Goal: find, among 10 crystals that contain germanium, a crystal whose band gap is 2.32 eV give or take 0.10 eV. Method: TPSS, code: VASP 6.6.1, one crystal per run. Keep in mind that the geometries were taken from an LDA relaxation done beforehand. The candidates and their known mean atomic mass are listed in the table below.

```
candidate          mean atomic mass (u)
Si2Ge3C (Imm2)                     47.7
ZrSiGeO6 (P2)                      32.0
Hf2GeSnO8 (Immm)                   56.4
GePb5C4 (R3m)                     115.7
GeBiSbS4 (I-4m2)                   75.9
Ge3N4 (Fd-3m)                      39.1
Cd4GeTe2S3 (I4mm)                  87.4
ZrNbSiGe (Pmm2)                    71.2
SiGeSnO6 (P2)                      35.0
GeO2 (rutile)                      34.9
```

Among crystals that contain germanium, a higher mean atomic mass mostly goes with a smaller band gap, according to earlier results. This tells us where to look first.

The first candidate is GeBiSbS4. Its band gap comes out as 0.00 eV. Since we fell short, we look for a lower mean atomic mass. Ge3N4, at 39.1 u, gives 2.36 eV. This is within the tolerance, so the search ends with this crystal after two runs.